Sought: the share of S replaced by Te at which Cd3SeS2 (Cm) has a volume per atom of 33.061 Å³, within 0.300 Å³. Calculations with r2SCAN in VASP 6.6.1. Of all settings, only 0, 25, 50, 75 and 100 % can be used for runs.

First run at 50 % gives 29.652 Å³. The value is too low, and the direction is not yet known. A second run at 75 % gives 31.301 Å³.

Moving further the same way, to 100 %, gives 33.082 Å³. The search is complete after three runs, as this result lies within tolerance. The setting for exactly 33.061 Å³, interpolated between runs, is about 99.7 %.